The longitudinal speed of sound across crystals of three elements and the search for a target value

The question: which of 11 crystals of three elements has a longitudinal speed of sound of 3.81 km/s, within 0.10 km/s? The longitudinal speed of sound is calculated with r2SCAN in the unnamed plane-wave code, one candidate at a time.

Earlier calculations give the volume per atom of each candidate. The table lists these values.

| candidate | structure | volume per atom (Å³) |
|---|---|---|
| Cu2AgRh | P3m1 | 13.630 |
| Mo2GeC | P-6m2 | 12.923 |
| V6AlSn | Pm-3 | 14.356 |
| LaRuC | P4/nmm | 19.712 |
| TaAl10W | P312 | 15.500 |
| CuAuSn2 | P-3m1 | 20.639 |
| HfGeO4 | P2_1/c | 10.863 |
| GaIn3Sb4 | P-43m | 33.545 |
| Mo2SbP | P-6m2 | 16.835 |
| Ca2In2O5 | C2/c | 13.689 |
| NbPO5 | P4/nmm | 12.143 |

Among crystals of three elements, a larger volume per atom mostly goes with a lower longitudinal speed of sound. Earlier results show this. It guides which candidate to try next.

The search begins with HfGeO4, which gives 6.99 km/s.

The last result is too high. So the next candidate has a larger volume per atom: CuAuSn2, at 20.639 Å³. It gives 3.64 km/s.

The linear estimate from the last two results is a volume per atom of about 20.143 Å³. Among the remaining candidates, LaRuC is nearest, with 19.712 Å³. The result is 3.86 km/s.

This is the crystal we wanted. No further candidates are needed.